At which pressure does the lattice parameter b of H9C14NO (P2_1/c) reach 6.2678 Å, within 0.0300 Å? Calculations with rVV10 in VASP answer this. Values are available at 1.5, 3, 4.5 and 6 GPa. Other settings have no entries.

We start at 1.5 GPa. This gives 6.4783 Å. So far the result is too high. We know that pressure usually shortens the lattice parameters. This points to 3 GPa, which gives 6.3274 Å.

This is closer, but not close enough. We go further, to 4.5 GPa. The result is 6.1878 Å. No setting meets the target. 3 GPa and 4.5 GPa are neighbours, and the target of 6.2678 Å lies between their results. Neither result is within the tolerance. The closest is 3 GPa, with 6.3274 Å. A straight line between the two results reaches 6.2678 Å at about 3.6 GPa.